Below, 11 crystals with the wurtzite structure are examined one at a time until one has a formation energy within 0.020 eV/atom of -0.169 eV/atom. Each formation energy is calculated with RPA@r2SCAN in VASP 6.6.1. Before these calculations, all structures had been relaxed with r2SCAN. The mean atomic mass of each candidate is already known and is listed below.

| candidate | mean atomic mass (u) |
|---|---|
| GaSb | 96 |
| SiC | 20 |
| AlP | 29 |
| AlAs | 51 |
| InSb | 118 |
| InAs | 95 |
| AlSb | 74 |
| HgSe | 140 |
| SiGe | 50 |
| BP | 21 |
| PdTe | 117 |

For crystals with the wurtzite structure, earlier results suggest that a higher mean atomic mass usually comes with a higher formation energy, and the search follows this.

We start with BP. Its formation energy is -0.501 eV/atom. Too low. Moving to a higher mean atomic mass, the search takes AlSb, at 74 u, which returns -0.323 eV/atom. From a linear estimate based on the last two results, the target should lie at a mean atomic mass of roughly 120 u. We take InSb, whose mean atomic mass of 118 u is nearest, and get -0.162 eV/atom. This is the crystal we were looking for, and the search ends here.